Target: a formation energy of 0.2468 eV/atom ± 0.0500 eV/atom. Candidates: 11 crystals of space group Cm that contain carbon. Method: PBEsol, the unnamed code, one candidate per run.

Values of volume per atom from earlier calculations are given for all candidates in the table below.

| candidate | volume per atom (Å³) |
|---|---|
| Hf3W3C5 | 11.975 |
| Si5SnC2 | 15.029 |
| Si2GeC | 14.914 |
| Ti3W3C5 | 10.817 |
| Si6SnC3 | 13.670 |
| Hf2Ti4C3N3 | 10.364 |
| Zr3W3C5 | 12.248 |
| Si5Ge3C2 | 16.014 |
| HfTa2Nb2C5 | 11.189 |
| CuAg2Se3C3N3 | 22.523 |
| Ta3CN2 | 10.821 |

Earlier work on crystals of space group Cm that contain carbon shows that a larger volume per atom is mostly found together with a higher formation energy, and this is used to direct the search. The first candidate is HfTa2Nb2C5, and its formation energy comes out at −0.7430 eV/atom. This is too low, so a crystal with a larger volume per atom is taken next: Si5Ge3C2, with 16.014 Å³. It gives 0.2150 eV/atom. This crystal is therefore the one sought, and no further candidates are examined.